Problem: at which pressure does the Fermi velocity of RuMoN2 (R-3m) reach 4.58 ×10⁵ m/s, to within 0.01 ×10⁵ m/s? This is answered by calculations with r2SCAN+rVV10 in VASP 6.6.1. The crystal structures had previously been relaxed with r2SCAN. The runs are restricted to 0, 2, 4, 6 and 8 GPa, and no other settings are available.

Starting at 0 GPa, the calculation gives 4.44 ×10⁵ m/s.

Since the first run was already at an end of the range and came out too low, all remaining settings lie on one side. 4 GPa is next and gives 4.51 ×10⁵ m/s.

A straight line through the two latest results meets the target near 8.0 GPa, so the next run is at 8 GPa: 4.58 ×10⁵ m/s.

This is within the tolerance of the target, so the search ends here.